Which of 10 crystals that contain silicon has a minimum direct gap of 5.2 eV, within 0.2 eV? We calculate the minimum direct gap for one candidate at a time. Each run uses PBE0 in VASP. These calculations start from structures relaxed with PBE. The table below lists the candidates with their known mean atomic mass.

\begin{tabular}{lr}
\hline
candidate & mean atomic mass (u) \\
\hline
Si2Ge3Sn (I-4m2) & 65.46 \\
Si5Sn3 (C2/c) & 62.07 \\
ZrSiO4 (Pmc2\_1) & 30.55 \\
TiPtSi (half-Heusler) & 90.34 \\
Li2MgSiS4 (Pmn2\_1) & 24.31 \\
Si3Ge3N8 (P-6) & 29.59 \\
Zr2HfSiO8 (Cmm2) & 43.08 \\
Si3N4 (P6\_3/m) & 20.04 \\
HfSiO4 (Pmc2\_1) & 45.10 \\
TiSiO4 (Pmc2\_1) & 23.32 \\
\hline
\end{tabular}

Earlier data on crystals that contain silicon help here. In these, the minimum direct gap is mostly smaller where the mean atomic mass is higher. This tells us which candidate to try.

1. First comes Si2Ge3Sn. The calculated minimum direct gap is 1.4 eV.
2. This is too low. So we pick a crystal with a lower mean atomic mass: Li2MgSiS4, with 24.31 u. It gives 5.2 eV.

This is the crystal we were looking for. The search stops here.